### Which biaxial strain in the (001) plane gives the wanted mean nearest-neighbour distance for PdPt5SiGe2 (Amm2)

I look for the biaxial strain in the (001) plane that gives PdPt5SiGe2 (Amm2) a mean nearest-neighbour distance of 2.4812 Å, within 0.0009 Å. Method: PBEsol, run in VASP. My choice is limited to 0, +0.8, +1.6 and +2.4 %.

Starting point 0 %. Result: 2.4859 Å.

I started at one end of the available settings and the value was too high. Every remaining setting lies on one side. With +1.6 % the value is 2.4750 Å.

The last two points, joined by a straight line, put the target near +0.69 %. Closest available: +0.8 %. It gives 2.4811 Å.

That meets the target of 2.4812 Å, and I end the search.